Calculations with PET-MAD-S 1.6+D3(BJ) in UPET were used to find at which share of Sb replaced by Bi the lattice parameter b of Sb4Te3Se3 (C2/m) came to 4.2319 Å, within 0.0060 Å. Runs were possible only at 0, 25, 50, 75 and 100 %.

The starting point was 100 %, where the value came out as 4.2734 Å. Starting from an extreme setting gave a value that was too high. With every remaining setting on one side, 75 % was tried next, and the result was 4.2512 Å. The straight line through the two latest points met the target at about 53 %. At 50 %, the nearest available setting, the result was 4.2283 Å. Since this lay within the tolerance, the search was complete.